Which pressure gives Al3AsP2 (P3m1) a lattice parameter a of 3.907 Å? We accept results within 0.003 Å. The calculations use CP2K with optB88-vdW. The choice is limited to 0, 1, 2 and 4 GPa. A run at a setting in between is not possible.

At 0 GPa, the first run gives 3.937 Å. The last run gives a value that is too high. The next setting follows from the fact that pressure usually shortens the lattice parameters. It is 2 GPa, and it gives 3.905 Å.

It is within the tolerance. So two runs were enough to reach the target. To hit 3.907 Å exactly, the setting would be about 1.87 GPa, interpolated between the runs.